At what biaxial strain in the (0001) plane does the in-plane stress of Sb4Se3 (R-3m) reach 2.11 GPa, within 0.20 GPa? To be settled by rev-vdW-DF2 calculations in VASP 6.6.1. The available settings are -3, -1.5, +1.5 and +3 %. No runs are possible between or beyond them.

First run at −1.5 %: −1.17 GPa. +1.5 % next, because the value is too low and more stretching needs more tensile stress. Result: 1.08 GPa. Drawing a straight line through the last two points puts the target near +2.9 %. The closest setting on offer is +3 %. Result: 2.15 GPa. Inside the tolerance, so search finished. Total: three runs.